## Ionisation energy as a selection criterion for films that contain lanthanum

The aim is to identify which of 11 films that contain lanthanum has an ionisation energy of 3.75 eV, within 0.10 eV. The ionisation energy is calculated for one candidate at a time, using PBEsol in the unnamed plane-wave code. For all candidates, the mean nearest-neighbour distance has already been calculated. The values are collected below.

\begin{tabular}{lrrr}
\hline
candidate & crystal structure & film & mean nearest-neighbour distance (Å) \\
\hline
LaOF(0001) & R-3m & 13.4 Å & 2.43 \\
Li7La3Ag2Bi6(10-10) & – & 12 Å, Ag at the surface & 2.85 \\
La2ScInO6(010) & P2\_1/c & 8.8 Å & 2.12 \\
LaBiO4(001) & C2/c & 4.1 Å & 2.15 \\
LaAs2(001) & P2\_1/c & 20.3 Å & 2.66 \\
La3YO6(11-20) & P3m1 & 5.8 Å & 2.22 \\
LaZnPO(101) & P4/nmm & 7.3 Å & 2.32 \\
LaAlO3(11-20) & R-3c & 8.0 Å & 1.96 \\
LaY3O6(11-20) & P3m1 & 7.4 Å & 2.19 \\
La2MgHfO6(11-20) & – & 11 Å, O at the surface & 2.09 \\
Li3LaBi2(10-10) & – & 12 Å, Li at the surface & 2.86 \\
\hline
\end{tabular}

Among films that contain lanthanum, a larger mean nearest-neighbour distance has mostly been found together with a lower ionisation energy in earlier results, and the search is directed accordingly.

1. The search begins with La2ScInO6(010). Its ionisation energy is calculated to be 5.73 eV.
2. Being above the target, this result points to a crystal with a larger mean nearest-neighbour distance. Li7La3Ag2Bi6(10-10), whose mean nearest-neighbour distance is 2.85 Å, gives 4.51 eV.
3. As the result is too high, a candidate with a larger mean nearest-neighbour distance is taken next. For Li3LaBi2(10-10) (2.86 Å), the calculation gives 3.74 eV.

The value agrees with the target of 3.75 eV within the tolerance, so this crystal is the one being looked for.